Here the task was to find, among 11 crystals with the rock-salt structure, a crystal with an elastic constant C44 of 17.9 GPa (tolerance 4.0 GPa). We worked through them one by one with LDA calculations in SIESTA 5.4.2. From earlier calculations we already had the mean nearest-neighbour distance of each candidate, listed below.

```
candidate,mean nearest-neighbour distance (Å)
SnS,2.86
CrN,2.00
YSb,3.03
YAs,2.85
YP,2.78
MgO,2.09
YN,2.41
BaO,2.72
PbTe,3.20
LiCl,2.49
TiP,2.45
```

The choice was guided by earlier results for crystals with the rock-salt structure, where those with a larger mean nearest-neighbour distance mostly had a lower elastic constant C44.

The first candidate was YP, and its elastic constant C44 came out as 47.3 GPa. That was too high, so the next crystal had a larger mean nearest-neighbour distance. It was YSb, with 3.03 Å, and it gave 25.2 GPa. From the last two results, a straight line gave about 3.11 Å as the mean nearest-neighbour distance to aim for. Among the remaining crystals PbTe was closest, at 3.20 Å, and it gave 15.7 GPa. So this was the crystal we had been looking for.